Tuning the mean nearest-neighbour distance of RbLuSe2 (R-3m) through the strain along [0001] under uniaxial stress

Our question concerns RbLuSe2 (R-3m): what strain along [0001] under uniaxial stress brings its mean nearest-neighbour distance to 2.9557 Å, give or take 0.0020 Å? To find out, we run PBEsol calculations in CP2K. Keep in mind that runs are available only at -3, -1.5, 0, +1.5 and +3 %, so the answer has to be one of these values.

We begin with a run at 0 %, which gives 2.9638 Å. Since the value is too high and stretching a crystal usually moves its atoms apart, there is no need to test settings on the other side. The next run, at −3 %, produces 2.9502 Å.

Fitting a straight line through the last two runs, we expect the target at about −1.8 %, so the next run is at −1.5 %, the nearest possible setting. It gives 2.9566 Å. Since the value now falls within the tolerance, no further runs are needed, and the search finishes after three runs.

Here are all the runs from this section, listed in the order they were carried out.

```
strain (%)  mean nearest-neighbour distance (Å)
0                                        2.9638
−3                                       2.9502
−1.5                                     2.9566
```